At which share of Pt replaced by Au does the volume per atom of TiPt8 (I4/mmm) come to 16.5 Å³, within 0.2 Å³? We answer this with calculations using HSE06 in the unnamed code. We restrict the calculations to the settings 0, 37.5, 50, 87.5 and 100 %, since the setup admits no others.

We begin with a run at 37.5 %. It gives 15.8 Å³.

This is too low, and one run does not show which way to go, so we make a second run at 0 %. It gives 15.0 Å³.

A straight line through the two latest runs points to about 70 %. The closest available setting, 87.5 %, returns 17.2 Å³.

Drawing a straight line through the last two results, we expect the target at about 60 %. The run at 50 %, the nearest setting, yields 16.1 Å³.

Between the adjacent settings 50 % and 87.5 % the result passes the target of 16.5 Å³, but neither value is close enough. The best available is 50 %, which gives 16.1 Å³. A linear estimate puts the target at about 64 %.